Search over biaxial strain in the (001) plane for a target density in HfCoNiSi2 (I-4m2)

The question addressed here is what biaxial strain in the (001) plane gives HfCoNiSi2 (I-4m2) a density of 8.85 g/cm³, within 0.02 g/cm³. It is answered by a sequence of PBEsol calculations in VASP. Calculations are available only at the following settings: -2.4, -1.2, 0, +1.2 and +2.4 %.

At 0 %, the initial calculation yields 8.94 g/cm³. So far the result is too high. It is known that stretching a crystal usually lowers its density. The search therefore moves to +1.2 %, which yields 8.84 g/cm³. This value meets the target of 8.85 g/cm³ within the tolerance, which concludes the search. If the runs are interpolated, a value of precisely 8.85 g/cm³ corresponds to a setting of approximately +1.08 %.